**A target band gap among crystals of space group Cmcm that contain oxygen**

We have 8 crystals of space group Cmcm that contain oxygen and want the one whose band gap is 5.7 eV, within 0.3 eV. Each candidate gets its own LAK calculation in VASP 6.6.1, one after another. The geometries used here come from an earlier relaxation with r2SCAN. The table below gives the mean atomic mass, which we already have for each candidate.

```json
[
  {"candidate": "CaRhO3", "mean atomic mass (u)": 38.20},
  {"candidate": "MgHf2O5", "mean atomic mass (u)": 57.66},
  {"candidate": "CaIrS2O", "mean atomic mass (u)": 62.48},
  {"candidate": "ZrAl2O5", "mean atomic mass (u)": 28.15},
  {"candidate": "CaIrO3", "mean atomic mass (u)": 56.06},
  {"candidate": "MgSO4", "mean atomic mass (u)": 20.06},
  {"candidate": "CaSO4", "mean atomic mass (u)": 22.69},
  {"candidate": "FeHO2", "mean atomic mass (u)": 22.21}
]
```

We lean on earlier results for crystals of space group Cmcm that contain oxygen here, which show that those with a higher mean atomic mass mostly have a smaller band gap.

Beginning with CaSO4, we get a band gap of 6.8 eV. We're above the target, so we pick ZrAl2O5, whose mean atomic mass of 28.15 u is higher. That gives 5.4 eV. With that result, close to 5.7 eV, this crystal is the one the search was looking for.